For GaP (zinc blende), the share of Ga replaced by Al was sought at which the density equals 2.3 g/cm³, within 0.1 g/cm³. The answer was obtained from PBE calculations in VASP. Calculations are restricted to the settings 0, 25, 50, 75 and 100 %, and no others can be run.

The search was started at 0 %, where 4.0 g/cm³ was obtained. Since the first run already used an extreme setting and its value came out too high, the search could only continue in one direction. The next run was made at 25 %, which gave 3.6 g/cm³. The direction was right but the step too short, so the search went on to 75 %, which gave 2.7 g/cm³. The last two runs, joined by a straight line, reach the target at about 97 %. The run at 100 %, the nearest available setting, gave 2.3 g/cm³. The target of 2.3 g/cm³ is met within the tolerance, so no further runs were needed.